Target: a density of 2.19 g/cm³ for Li14P2N6O3 (P-3), within 0.01 g/cm³. The setting varied is biaxial strain in the (0001) plane, and each run uses PET-OMat-S in UPET 0.3.1. The available settings are limited to -2.4, -1.2, 0, +1.2 and +2.4 %.

Starting at -2.4 % gives 2.23 g/cm³. With the result too high and given that stretching a crystal usually lowers its density, the search moves to -1.2 %: 2.19 g/cm³. That is close enough to 2.19 g/cm³, and the search finishes here.